### A wanted maximum zone-centre phonon frequency without LO shift sought among crystals that contain barium

The search concerns 14 crystals that contain barium, of which one with a maximum zone-centre phonon frequency without LO shift of 647.94 cm⁻¹ (within 20.00 cm⁻¹) is wanted. Each maximum zone-centre phonon frequency without LO shift is calculated separately with MACE-MPA-0 in MACE 0.3.16.

Values of the bulk modulus, obtained in earlier calculations, are given for each candidate in the following table.

| candidate | bulk modulus (GPa) |
|---|---|
| Ba2TaNbO6 (P4/mmm) | 160.5 |
| Ba2HfTe4 (I4/mmm) | 39.5 |
| Ba3GeS4 (Pm-3m) | 46.3 |
| BaSrRuO4 (I4mm) | 103.2 |
| BaNbPO2 (P4/mmm) | 112.4 |
| BaHfAl4 (F-43m) | 75.2 |
| Ba2AlSbO6 (P4/mmm) | 133.0 |
| Ba3CaRu2S9 (P-3m1) | 60.9 |
| BaNb2SnO6 (P4/mmm) | 175.0 |
| BaSr2Hf3O9 (Cmmm) | 162.4 |
| BaPbO2 (P4/mmm) | 77.4 |
| Ba4Zr5PbO15 (P4/mmm) | 152.3 |
| Ba3TaRhO7 (I4mm) | 108.6 |
| Ba3Nb2SnO9 (P4/mmm) | 130.2 |

The choice is guided by earlier results for crystals that contain barium, in which those with a higher bulk modulus mostly have a higher maximum zone-centre phonon frequency without LO shift.

The search starts with BaSr2Hf3O9, giving 792.38 cm⁻¹. Too high a value is obtained, so the search moves to a lower bulk modulus. For Ba3Nb2SnO9, with 130.2 GPa, the result is 523.27 cm⁻¹. From a linear estimate through the last two results, the target corresponds to a bulk modulus of about 145.1 GPa. The closest remaining candidate is Ba4Zr5PbO15, with 152.3 GPa, which yields 737.13 cm⁻¹. Linear estimation from the last two results gives a bulk modulus of about 143.1 GPa. The nearest remaining candidate, Ba2AlSbO6 (133.0 GPa), is calculated and gives 650.27 cm⁻¹. With this result, the search is concluded. This crystal meets the target.